Among 9 crystals of space group P3m1, we look for one with a minimum direct gap within 0.1 eV of 0.5 eV. Calculations with HSE06 in VASP are run for one candidate at a time. The crystal structures were relaxed beforehand with r2SCAN. We already know the mean atomic mass of each candidate. The values are these:

```
candidate,mean atomic mass (u)
AlIn5As6,87.6
MgCdHgSe3,95.7
ZnCd2Se3,87.9
Al6SbP5,36.5
Zn2CdHg3S6,86.4
AlGa3P4,45.0
Cd3Hg3Te5Se,138.0
GaAl3N4,25.8
Al2GaAs3,58.1
```

Among crystals of space group P3m1, a higher mean atomic mass mostly goes with a smaller minimum direct gap, according to earlier results. We use this to choose the next candidate.

1. Our first choice is GaAl3N4, and its minimum direct gap is 4.7 eV.
2. The result is above the target. We therefore turn to a crystal with a higher mean atomic mass, namely Cd3Hg3Te5Se (138.0 u), and obtain 0.5 eV.

This crystal meets the target of 0.5 eV within the tolerance, so it is the one we wanted.